Adjusting pressure to obtain a given lattice parameter c for H2C7S6 (P-1)

Using the unnamed code with r2SCAN+D3(BJ), I determine at which pressure the lattice parameter c of H2C7S6 (P-1) is 11.55 Å, to within 0.05 Å. My calculations are restricted to the settings 0, 2, 4 and 6 GPa, so I cannot evaluate any value in between.

I start at 0 GPa. The result is 12.19 Å. The last run left the value too high. Given that pressure usually shortens the lattice parameters, the next setting should be 4 GPa. With it I get 11.28 Å. I estimate the target at about 2.8 GPa with a straight line through the previous two runs. Running at 2 GPa, the nearest setting, I obtain 11.57 Å. That meets the target of 11.55 Å within the tolerance, and the search ends after three runs.

I list the complete sequence of runs below, in the order in which I performed them.

```
pressure (GPa)  c (Å)
0               12.19
4               11.28
2               11.57
```